For MgSiO3 (R-3), I'm looking for the biaxial strain in the (11-20) plane that gives a strain normal to the plane of −1.5 % ± 0.2 %, using PET-OMAD-S+D3(BJ) in UPET 0.3.1. For this check, the available settings are -3, -1.5, +1.5 and +3 %, so the answer has to come from one of those.

Starting at −3 % gives 1.7 %. A crystal that is stretched in a plane usually gets thinner across it. Given that the value is too high, +1.5 % is the sensible next setting, and it gives −0.8 %. The last two runs, joined by a straight line, hit the target at roughly +2.8 %. +3 % is the nearest setting I can use, and it gives −1.6 %. That meets the target of −1.5 %: +3 % gives −1.6 %, after three runs in total.